# Finding the strain along [001] under uniaxial stress at which TiNi2PtSi4 (Pm) reaches a set volume per atom

At which strain along [001] under uniaxial stress does the volume per atom of TiNi2PtSi4 (Pm) come to 13.699 Å³? The tolerance is 0.004 Å³. Runs are done with WC in SIESTA. Calculations can be done for -3, -2, -1 and 0 % and for no other settings.

At −1 %, the first calculation gives 13.663 Å³. Stretching a crystal usually gives it more volume. The value so far is too low. So 0 % is tried next. It gives 13.700 Å³. This lies within the tolerance. The search ends.